Crystals of space group P4/mmm: locating a crystal with a chosen shear modulus

This search covers 13 crystals of space group P4/mmm. We seek a shear modulus of 46.4 GPa within 4.0 GPa. Each candidate is calculated in turn with PBEsol in Quantum ESPRESSO.

The table lists the volume per atom of each candidate, taken from earlier calculations.

| candidate | volume per atom (Å³) |
|---|---|
| CaYAsS | 23.1 |
| Ti2CN | 9.6 |
| PtWMo2 | 15.2 |
| BaSrCl4 | 29.6 |
| TiGaN2 | 9.6 |
| Al2NiOs | 12.6 |
| YGaN2 | 12.4 |
| TiNbAsC | 13.9 |
| SrAgO2 | 14.5 |
| RuOsSi2 | 12.5 |
| KLaHf2O6 | 13.6 |
| Ba2ZrSnO6 | 14.4 |
| Mg4SiPb | 23.7 |

In earlier results for crystals of space group P4/mmm, a lower shear modulus mostly comes with a larger volume per atom. Candidates are chosen with this in mind.

We start with BaSrCl4. It gives 13.6 GPa. Since this is too low, a crystal with a smaller volume per atom is taken next: Mg4SiPb, with a volume per atom of 23.7 Å³, which gives 31.1 GPa. Since the value is too low, we try CaYAsS. Its volume per atom of 23.1 Å³ is smaller. The result is 49.2 GPa. The result is close enough to 46.4 GPa, so this is the crystal looked for.